To find a crystal with a bulk modulus of 97 GPa (within 6 GPa) among 15 crystals of space group Pm-3m, I ran LDA calculations in GPAW, one candidate after another.

The table below gives the mean nearest-neighbour distance for each candidate, taken from earlier calculations.

```
candidate  mean nearest-neighbour distance (Å)
Mg3PbSe4                                  2.81
Ca3SbN                                    2.57
LaSc3P4                                   2.71
SrB6                                      1.87
CaB6                                      1.84
Sc4Sb3As                                  2.83
Ca3PCl3                                   2.77
Ca3AsCl3                                  2.80
Hg3PbF8                                   2.39
YAg3C                                     2.35
Mg3CdO4                                   2.17
TiIn3N4                                   2.26
Y4P3S                                     2.76
ScAg3C                                    2.30
HfNb3C4                                   2.23
```

Past results for crystals of space group Pm-3m show the mean nearest-neighbour distance and bulk modulus moving in opposite directions for the most part, with a larger mean nearest-neighbour distance generally meaning a lower bulk modulus. That shaped the order of the search.

1. For TiIn3N4, the first candidate, the bulk modulus came out as 202 GPa.
2. Since the result is above the target, I picked Y4P3S, whose mean nearest-neighbour distance is larger, at 2.76 Å. It came out at 102 GPa.

So the answer is Y4P3S, at 102 GPa, found in two runs.